The question here is at which pressure the change in volume per atom of SiGe (zinc blende) comes to -0.784 %, to within 0.100 %. Calculations with LDA in CP2K are used to find it. The settings open to us are limited to 0.5, 1, 1.5 and 2 GPa, so only these can be considered.

We begin at 0.5 GPa, which gives -0.564 %.
Too high at the first, end-of-range setting. That leaves settings on one side only. The next, 1.5 GPa, gives -1.659 %.
The results at 0.5 GPa and 1.5 GPa bracket the target. A run at 1 GPa, in between, gives -1.120 %.
Since the neighbouring settings 0.5 GPa and 1 GPa give results on either side of the target of -0.784 %, and both fall outside the tolerance, the search cannot succeed with the settings available. The nearer result belongs to 0.5 GPa, at -0.564 %. Linear interpolation between the two suggests a setting of about 0.70 GPa.